At which biaxial strain in the (010) plane does ZrHfN2 (C2/m) reach a volume per atom of 12.051 Å³, within 0.020 Å³? I worked this out with MACE-MPA-0 calculations in MACE 0.3.16. Runs are possible at 0, +0.8, +1.6 and +2.4 % and at no setting in between.

First I tried 0 % and got 11.949 Å³.

With the current value too low, and given that stretching a crystal usually gives it more volume, the sensible next step was +1.6 %. It produced 12.176 Å³.

Going by a straight line through the last two points, about +0.72 % should hit the target. The nearest setting, +0.8 %, gave 12.061 Å³.

With that, the target of 12.051 Å³ is met within the tolerance, and the search is done.

I have put every run mentioned above into the table below, listed in the order they were carried out.

<table>
<tr><th>strain (%)</th><th>volume per atom (Å³)</th></tr>
<tr><td>0</td><td>11.949</td></tr>
<tr><td>1.6</td><td>12.176</td></tr>
<tr><td>0.8</td><td>12.061</td></tr>
</table>